**Searching crystals that contain tellurium for a wanted band gap**

We search 11 crystals that contain tellurium for one whose band gap equals 0.895 eV within 0.100 eV. Each candidate in turn gets a calculation with HSE06 in VASP. A relaxation with PBEsol precedes these calculations and supplies the structures.

Each candidate comes with a known mean atomic mass, as listed below:

```
candidate	mean atomic mass (u)
MgBe3Te4 (P-43m)	70.22
Au2HgSiTeSe3 (Cm)	123.39
ZnCu2PbTe4 (I-42m)	113.76
GaIn3Te4 (I-42m)	115.57
Sb2Te2Se (C2/m)	115.54
MgZn2TeS2 (P3m1)	57.80
CdSn4Te5 (I4)	122.53
Mn2Te3 (R-3c)	98.54
Hg4Te2SeS (P-42m)	146.07
ZnCd3Te2Se2 (Pm)	101.97
Na6Te2ClO8F (Fm-3m)	31.98
```

Among crystals that contain tellurium, a higher mean atomic mass mostly goes with a smaller band gap, as earlier results show. The search uses this to choose its candidates.

We begin with CdSn4Te5 and obtain 0.000 eV. The value falls short, so the search moves to a lower mean atomic mass. ZnCd3Te2Se2, at 101.97 u, returns 1.381 eV. From a straight line through the last two results, the target corresponds to a mean atomic mass of about 109.21 u. Of the crystals left, ZnCu2PbTe4 (113.76 u) fits best and returns 0.000 eV. The results collected so far and the rule behind the search point to a mean atomic mass between 101.97 u and 113.76 u. The untried candidates do not reach into this window, so the search closes without a find. Of the crystals computed, ZnCd3Te2Se2 comes closest, with 1.381 eV.